At which biaxial strain in the (0001) plane does the density of SrMgSe2 (R-3m) come to 4.541 g/cm³, within 0.009 g/cm³? We answer this with PBEsol+D3 calculations in SIESTA. Runs are available at -1.5, -0.75, 0, +0.75 and +1.5 % and at no other setting.

Our first run uses 0 % and returns 4.581 g/cm³. It is known that stretching a crystal usually lowers its density. As the present result is too high, the search continues with +1.5 % and finds 4.496 g/cm³. A straight line through the last two runs reaches the target at about +0.71 %. The nearest available setting, +0.75 %, gives 4.538 g/cm³. This falls inside the tolerance, and no further run is needed.